## Progress on screening films with (100) faces by ionisation energy

Among 12 films with (100) faces, we are looking for an ionisation energy of 8.73 eV, within 0.10 eV, calculating one candidate after another with HSEsol in the unnamed plane-wave code. The crystal structures were relaxed beforehand with PBEsol. From previous calculations we know the band gap for every candidate. Here they are:

```
candidate             crystal structure                     film  band gap (eV)
Hf2Ti2SeO7(100)                       –  12 Å, Se at the surface           2.26
MgFeF4(100)                        Cmmm                    6.7 Å           3.59
Zn5Se2S3(100)                        C2                   17.3 Å           2.27
GaIn2Sb2As(100)                    Imm2                    8.8 Å           1.32
Al2GaInN4(100)                      I-4                    6.8 Å           0.87
SnSiO4(100)                         I-4                    7.9 Å           4.79
Zn5TeSe4(100)                     I-4m2                    6.1 Å           2.35
Hf2Ti2TeO7(100)                       –  12 Å, Te at the surface           1.24
Ba6Sn3Pb3S4O14(100)                   –    9 Å, S at the surface           1.00
MgZn3O4(100)                          –  11 Å, Mg at the surface           2.97
Ba6Sn3Pb3Se4O14(100)                  –   9 Å, Se at the surface           0.63
ZnO(100)                              –  11 Å, Zn at the surface           2.58
```

For films with (100) faces, past results suggest that a higher ionisation energy usually comes with a larger band gap. We pick candidates with that in mind.

First up is Hf2Ti2SeO7(100), with an ionisation energy of 6.54 eV. Too low. Going to a larger band gap, we tried SnSiO4(100) (4.79 eV) and got 9.74 eV. Drawing a straight line through the two latest results, the target should sit at a band gap of roughly 3.99 eV. Among those left, MgFeF4(100) is nearest at 3.59 eV. Its result is 7.10 eV. The search ends here without a match. Going by the results so far and the rule that guided the search, the crystal we want should have a band gap between 3.59 eV and 4.79 eV, but none of the untried candidates falls in that range. The closest result came from SnSiO4(100), at 9.74 eV.